### Target mean nearest-neighbour distance of Cd3TeSeS (P3m1) and the corresponding biaxial strain in the (11-20) plane

The question is at which biaxial strain in the (11-20) plane the mean nearest-neighbour distance of Cd3TeSeS (P3m1) comes to 2.587 Å, within 0.003 Å. It was answered by calculations with Stillinger-Weber using LAMMPS. The settings available for the runs are limited to -3, -2, -1 and 0 %.

A first run was made at -3 % and gave 2.553 Å.
The result up to this point was too low. This, together with the fact that stretching a crystal usually moves its atoms apart, led to -1 % being calculated next, and 2.587 Å was obtained.
The search was concluded at -1 %, where 2.587 Å meets the target, after two runs.